We search for the biaxial strain in the (0001) plane that brings the mean nearest-neighbour distance of Ni2CuSn (P3m1) to 2.4562 Å. The tolerance is 0.0040 Å. All runs use r2SCAN in the unnamed plane-wave code. We can run at -4.5, -3, -1.5 and 0 %. No other settings are possible.

The first run, at 0 %, gives 2.5354 Å. So far the result is too high. Since stretching a crystal usually moves its atoms apart, the next run uses -1.5 %. The result is 2.5133 Å. A straight line through the last two runs reaches the target at about -5.4 %. The nearest available setting is -4.5 %. It gives 2.4545 Å. This is close enough to the target of 2.4562 Å. The search is complete.